Which of 15 crystals of four elements has a formation energy of -1.0424 eV/atom, within 0.0800 eV/atom? The formation energy is computed one candidate at a time with PBEsol in SIESTA 5.4.2. Each candidate's mean nearest-neighbour distance, from earlier calculations:

\begin{tabular}{lr}
\hline
candidate & mean nearest-neighbour distance (Å) \\
\hline
MgTi2NiO6 (R3) & 1.901 \\
ZrTiRuN3 (P3m1) & 2.147 \\
Y4MgZnS8 (F-43m) & 2.509 \\
Cs2CuAsI6 (Fm-3m) & 3.066 \\
Zr6HfTiN8 (P2/m) & 2.239 \\
Sr3Zr2NbO9 (P4/mmm) & 2.204 \\
HfNbMo2N4 (P3m1) & 2.162 \\
ScAl4GaN6 (P3m1) & 1.920 \\
La4B2N3O2 (Cm) & 1.941 \\
La3Ag3AuSn4 (Cm) & 2.903 \\
ZrHfTi2Si4 (Pm) & 2.526 \\
TaNb5S4O4 (Pm) & 2.225 \\
BaCdSbF (P4/nmm) & 2.791 \\
TaFePb2O6 (Pmm2) & 2.095 \\
SnPbTeSe (P4/mmm) & 3.121 \\
\hline
\end{tabular}

For crystals of four elements, previous calculations show mean nearest-neighbour distance and formation energy mostly rising together: a larger mean nearest-neighbour distance, a higher formation energy. The choice follows from that. Starting with Y4MgZnS8: -1.9528 eV/atom. Fell short. Next, Cs2CuAsI6, whose mean nearest-neighbour distance is larger at 3.066 Å, gives -1.0253 eV/atom. This hits the target: Cs2CuAsI6 at -1.0253 eV/atom, after two runs in total.